Calculations with LDA in SIESTA locate the biaxial strain in the (100) plane that brings the density of YNbO4 (P2_1/c) to 5.449 g/cm³, within 0.005 g/cm³. The runs are restricted to -1.5, -1, -0.5 and 0 %.

Initially, at 0 %, the value is 5.357 g/cm³.

With the current value too low, the search moves to -0.5 %, because stretching a crystal usually lowers its density. This setting gives 5.386 g/cm³.

By a straight line through the two latest runs, the target lies at about -1.59 %, so -1.5 % is next, giving 5.449 g/cm³.

The result matches the target of 5.449 g/cm³ within the tolerance, so the search ends after three runs.